### MgZn2CdS4 (R3m): choosing the thickness of a film with (11-20) faces to reach a target band gap

The question here is at which thickness of a film with (11-20) faces the band gap of MgZn2CdS4 (R3m) reaches 2.36 eV, within 0.03 eV. We answer it with PBEsol calculations in VASP. For this question the available settings are 3.9, 5.9, 7.8 and 9.8 Å. Intermediate values cannot be run.

At 9.8 Å, the first calculation gives 2.27 eV.

Since the first run, at the very edge of the range, fell short of the target, the search could only move one way. The run at 7.8 Å followed and returned 2.37 eV.

The result lies within the tolerance, which completes the search after two runs.